**Setting the mean nearest-neighbour distance of BiSbTe3 (R3m) by biaxial strain in the (0001) plane**

Objective: find the biaxial strain in the (0001) plane at which the mean nearest-neighbour distance of BiSbTe3 (R3m) reaches 3.049 Å, within 0.001 Å. Method: PBE+D3(BJ) calculations in the unnamed plane-wave code. Calculations can be carried out for -2.25, -1.5, -0.75 and 0 % only, and at no other setting.

A first calculation at 0 % returns 3.063 Å.
The current value is too high. Since stretching a crystal usually moves its atoms apart, the next run uses −1.5 %. It gives 3.049 Å.
The target of 3.049 Å is met within tolerance, and the search stops here.